# Matching a required band gap of Al2O3 (C2/m) through the strain along [010] under uniaxial stress

This search looked for the strain along [010] under uniaxial stress that gave Al2O3 (C2/m) a band gap of 4.227 eV, within 0.010 eV. The band gap was calculated with PBE, using VASP. Because runs were possible at 0, +1.5, +3 and +4.5 % only, the search was restricted to this set of settings.

The first run, at +1.5 %, gave 4.381 eV.
The value was above the target. Since one run could not show the direction, a second run was made at +4.5 %, which gave 4.225 eV.
The result was within the tolerance, and the search ended here after two runs.